**Screening of crystals of space group Pm-3m for a target shear modulus**

Sought: which of 9 crystals of space group Pm-3m has a shear modulus of 165.1 GPa, within 6.0 GPa. The shear modulus is calculated with BEEF-vdW in VASP, one candidate at a time.

The candidates and their mean nearest-neighbour distance, taken from earlier calculations:

| candidate | mean nearest-neighbour distance (Å) |
|---|---|
| Ta3VC4 | 2.2098 |
| Hf3CuN4 | 2.2481 |
| Y3GaO | 2.5532 |
| MgHf3N4 | 2.2516 |
| TiCr3N4 | 2.0967 |
| Ba3InO | 3.0036 |
| Y3AlO | 2.5644 |
| Y3ScO | 2.6419 |
| Ca3SiO | 2.5635 |

Among crystals of space group Pm-3m, a larger mean nearest-neighbour distance has mostly gone with a lower shear modulus in earlier results. The choice is guided by this.

The search starts with Hf3CuN4, for which a shear modulus of 138.7 GPa is obtained. Since the last value falls short of the target, a candidate with a smaller mean nearest-neighbour distance is chosen. TiCr3N4 (2.0967 Å) gives 162.9 GPa. This crystal is the one sought, and the search ends.